Which of 10 crystals that contain gallium has a formation energy of -0.1776 eV/atom, within 0.0300 eV/atom? The candidates were calculated one at a time with PBEsol in Quantum ESPRESSO to answer this. The candidates are listed below together with their mean atomic mass, known in advance.

| candidate | mean atomic mass (u) |
|---|---|
| AlGa3Sb3As (R3m) | 84.5 |
| Ga2In3Sb4As (Imm2) | 104.6 |
| Al3Ga2In3N8 (Cm) | 42.3 |
| Y2Al3GaN6 (P1) | 34.4 |
| Al2Ga2As3P (Pm) | 56.1 |
| Ga2SbAs2P (Imm2) | 73.7 |
| Ga3InAs2P2 (Cm) | 67.0 |
| GaB3P4 (Cm) | 28.3 |
| GaInAsN (Pc) | 68.4 |
| Al2Ga4Sb3N3 (Cm) | 61.7 |

Among crystals that contain gallium, a higher mean atomic mass has mostly gone along with a higher formation energy in earlier results, which served as a guide in this search. The first candidate is Ga2SbAs2P, whose formation energy comes out as 0.0129 eV/atom. To bring the value down, the search moves to a lower mean atomic mass and takes Al2Ga4Sb3N3 (61.7 u), which gives -0.2041 eV/atom. The value is close enough to -0.1776 eV/atom to identify this crystal as the one sought, after two runs.